**Selecting from crystals of three elements by elastic constant C44**

For 10 crystals of three elements, PBE calculations in GPAW determine the elastic constant C44 one crystal at a time until one matches 40.0 GPa within 2.0 GPa. From earlier calculations, the volume per atom of every candidate is known:

```
candidate         structure  volume per atom (Å³)
RbSnBr3    cubic perovskite                40.646
HgAl2Se4             spinel                23.777
LiMg2Hg             Heusler                19.603
LaAl3Ni                I4mm                19.464
IrMoSi         half-Heusler                16.709
Na2InTl               F-43m                26.751
TaAlO4                I-4m2                11.814
Sn2TeS               P4/mmm                29.157
Ga2CdSe4                I-4                27.036
ScInN2                 R-3m                12.186
```

In earlier results, crystals of three elements whose volume per atom is larger mostly show an elastic constant C44 that is lower. The choice of candidates relies on this. First, we calculate LaAl3Ni and obtain 50.9 GPa. Since the value is too high, we move to a larger volume per atom and calculate HgAl2Se4 (23.777 Å³), which yields 40.8 GPa. This crystal meets the target, and the search ends.